For Sr2InPd2 (C2/c), the strain along [001] under uniaxial stress is sought at which the volume per atom comes to 24.801 Å³ (within 0.008 Å³). Calculations with PBEsol in the unnamed code were used for this. Calculations can be carried out at -0.8, 0, +0.8 and +1.6 % only.

Starting at 0 %, the result is 24.849 Å³. The value so far is too high. Since stretching a crystal usually gives it more volume, the next run uses −0.8 %, which gives 24.797 Å³. This falls within the tolerance, so the search is complete after two runs. If the runs are interpolated, exactly 24.801 Å³ corresponds to about −0.738 %.